Among 9 crystals that contain niobium, which has a formation energy of -1.21 eV/atom, within 0.04 eV/atom? To find out, we calculated the formation energy of one candidate at a time with r2SCAN+D3(BJ) in VASP. We list below the mean atomic mass of all candidates, which is known beforehand.

| candidate | mean atomic mass (u) |
|---|---|
| TaNbSe2S2 (P3m1) | 82.65 |
| Hf3NbS8 (P2/m) | 73.74 |
| NbSbSe4 (C2/m) | 88.43 |
| NbW3Te6Se2 (Pm) | 130.66 |
| NbMo3Se3S5 (P3m1) | 64.83 |
| TaNb3S8 (R3m) | 59.68 |
| Nb2MoSnSe8 (Pmm2) | 86.02 |
| NbW3Te8 (Pm) | 138.77 |
| NbAlTe2Se2 (P-6m2) | 88.84 |

For crystals that contain niobium, earlier results indicate that the formation energy is mostly higher where the mean atomic mass is higher. The choice of candidates follows this trend.

We started with Hf3NbS8, which gives -1.70 eV/atom. The value lies below the target. A crystal with a higher mean atomic mass is therefore next: NbAlTe2Se2, whose mean atomic mass is 88.84 u. It gives -0.47 eV/atom. A linear estimate from the last two results places the target near a mean atomic mass of 79.76 u. The closest remaining candidate is TaNbSe2S2, at 82.65 u, which gives -1.10 eV/atom. The search did not yield a suitable crystal for the target of -1.21 eV/atom. Based on the values obtained and the rule used to choose candidates, such a crystal should have a mean atomic mass between 73.74 u and 82.65 u. There is no untried candidate in this range. The nearest value was that of TaNbSe2S2, -1.10 eV/atom.